Among 12 crystals that contain lanthanum, we search for one whose elastic constant C12 equals 137.55 GPa to within 3.00 GPa. Each candidate is calculated in turn with PET-OMAD-S in UPET 0.3.1.

Earlier calculations give the volume per atom of each candidate, as listed in the following table.

| candidate | volume per atom (Å³) |
|---|---|
| LaAuSb2 (P4/nmm) | 25.3 |
| La3Ge2N3O4 (I-4m2) | 12.6 |
| La2ScGa9 (P-3m1) | 19.8 |
| LaAg (CsCl type) | 26.7 |
| La3TeS2 (I4/mmm) | 27.4 |
| LaScP (I4/mmm) | 22.5 |
| LaIrSi3 (I4mm) | 17.7 |
| KLaSn2Se6 (P4/mmm) | 29.1 |
| La6MgGa (P4/mmm) | 30.1 |
| La6MgZn (P4/mmm) | 30.1 |
| LaC2 (I4/mmm) | 16.6 |
| LaAgPb2 (P4/nmm) | 26.7 |

Earlier results give a useful pointer here: among crystals that contain lanthanum, those with a larger volume per atom tend, in most cases, to have a lower elastic constant C12. The first candidate is LaAuSb2, and its elastic constant C12 comes out as 52.02 GPa. As the value is too low, the next candidate should have a smaller volume per atom. For La3Ge2N3O4, with 12.6 Å³, the calculation gives 137.63 GPa. That crystal meets the target within the tolerance, so the search concludes here, having taken two runs.